**Which of the crystals that contain zinc has the wanted effective hole mass**

Which of 11 crystals that contain zinc has an effective hole mass of 0.27 mₑ, within 0.03 mₑ? The effective hole mass is calculated for one candidate at a time, with PBEsol in VASP.

We start from known values of the minimum direct gap. Earlier calculations give them for all candidates, as listed below.

```
candidate    structure  minimum direct gap (eV)
Zn3Cd2Se4S         R3m                      0.7
Sc2Zn2CdO6         R3m                      1.4
CsKZnSe2         P-4m2                      1.1
MgZn7Se8            Pm                      1.4
Mg3ZnS4           R-3m                      2.1
Mg2ZnCdO4         Pmm2                      2.1
Zn3Te2S           C222                      1.0
ZnCd7Se8          P3m1                      0.5
ZnAl2SnN4           Pm                      0.8
ZnIn2S4         spinel                      1.4
ZnSiAsP     I2_12_12_1                      1.1
```

For crystals that contain zinc, earlier results link the minimum direct gap and the effective hole mass. A larger minimum direct gap mostly means a larger effective hole mass. The choice of candidates follows this rule.

For Sc2Zn2CdO6, the first candidate, the calculated effective hole mass is 1.04 mₑ. The value exceeds the target. ZnCd7Se8, whose minimum direct gap is smaller at 0.5 eV, is calculated next. It gives 0.17 mₑ. A straight line through the last two points suggests a minimum direct gap of about 0.6 eV. The candidate left that comes nearest is Zn3Cd2Se4S, with 0.7 eV. It gives 0.27 mₑ. The target of 0.27 mₑ is met by Zn3Cd2Se4S, with 0.27 mₑ, after three runs.